### Identification of a crystal with a prescribed formation energy among crystals that contain cadmium

To identify which of 11 crystals that contain cadmium reaches a formation energy of −1.919 eV/atom within 0.070 eV/atom, the formation energy is calculated candidate by candidate with PBE as implemented in the unnamed code.

For each candidate, the volume per atom obtained in earlier calculations is given in the table below.

<table>
<tr><th>candidate</th><th>structure</th><th>volume per atom (Å³)</th></tr>
<tr><td>Cd3Pb3Te5S</td><td>Pmmm</td><td>30.92</td></tr>
<tr><td>CdPbSe2</td><td>P3m1</td><td>34.72</td></tr>
<tr><td>Zn2Cd2SeS3</td><td>Amm2</td><td>23.79</td></tr>
<tr><td>Mg2Zn3CdO6</td><td>P31m</td><td>12.93</td></tr>
<tr><td>ZnCd3S4</td><td>Pmm2</td><td>24.43</td></tr>
<tr><td>Mg4Cd3O7</td><td>C2/m</td><td>11.47</td></tr>
<tr><td>CdSi2SnO7</td><td>C2</td><td>12.35</td></tr>
<tr><td>V3Cd8Pd</td><td>P4/mmm</td><td>19.41</td></tr>
<tr><td>CdSnTe3</td><td>R3m</td><td>30.88</td></tr>
<tr><td>Mg2Cd2TeSe3</td><td>P3m1</td><td>30.06</td></tr>
<tr><td>Cd5TeSe3S</td><td>Imm2</td><td>30.17</td></tr>
</table>

For crystals that contain cadmium, it is known from earlier results that the formation energy is mostly higher where the volume per atom is larger. This relation served as a guide in the search. The search is begun with Mg2Cd2TeSe3, giving −0.848 eV/atom. To lower the result, a crystal with a smaller volume per atom is selected: V3Cd8Pd (19.41 Å³). Its calculation yields 0.189 eV/atom. Contrary to expectation, the calculation of V3Cd8Pd moves the result away from the target. The volume per atom is thus not all that counts, and the search is continued. To lower the result, a crystal with a smaller volume per atom is selected: Mg4Cd3O7 (11.47 Å³). Its calculation yields −1.888 eV/atom. The target of −1.919 eV/atom is reached within the tolerance, and the search was completed after three runs with this crystal.